### Search among crystals that contain bismuth for a target volume per atom

Runs with TM in VASP are used to find a crystal with a volume per atom of 13.89 Å³, within 0.80 Å³. There are 9 crystals that contain bismuth to choose from, and they are calculated one at a time.

The following table gives the mean atomic mass of each candidate, known beforehand.

```
candidate      structure  mean atomic mass (u)
In3BiP2            I-4m2                 102.6
Ge2Bi2O7           Fd-3m                  61.4
GaBi         zinc blende                 139.4
Cd2BiSbO6             R3                  65.2
Sn2Bi2O7           Fd-3m                  69.8
Pb2Bi2O7           Fd-3m                  85.9
Si2Bi2O7           Fd-3m                  53.3
Cs2AgBiBr6         Fm-3m                 106.2
InNiBi      half-Heusler                 127.5
```

For crystals that contain bismuth, earlier results link mean atomic mass and volume per atom. A higher value of one mostly comes with a higher value of the other. The choice of candidates follows this. GaBi is calculated first. It gives 31.47 Å³. The result is too high. So the search turns to a lower mean atomic mass. The choice is Pb2Bi2O7, at 85.9 u. Its result is 14.86 Å³. This result is too high. A crystal with a lower mean atomic mass is therefore next. This is Sn2Bi2O7, with a mean atomic mass of 69.8 u. It gives 13.78 Å³. This is within the tolerance. This crystal is the one sought.